Among 9 crystals of space group Fm-3m, we searched for one with a density of 3.21 g/cm³, within 0.30 g/cm³, calculating one candidate at a time with VASP at the optB86b-vdW level. The table below gives the known mean atomic mass for all candidates.

```
candidate  mean atomic mass (u)
AlPt7                     174.1
TiSnCl6                    47.4
TiSnBr6                    80.8
Ba2ZrSnO6                  58.1
Ba2RuBO6                   48.3
AlRu7                      91.8
K2SiF6                     24.5
Ba2TiSnO6                  53.7
TiSnF6                     35.1
```

The choice among the candidates is guided by earlier results for crystals of space group Fm-3m, in which a higher mean atomic mass mostly came with a higher density.

The search starts with K2SiF6, which yields a density of 2.84 g/cm³.

With the result below the target, we turned to TiSnF6, whose mean atomic mass of 35.1 u is higher, and found 3.00 g/cm³.

The search therefore ends with this crystal, which is the one that was sought.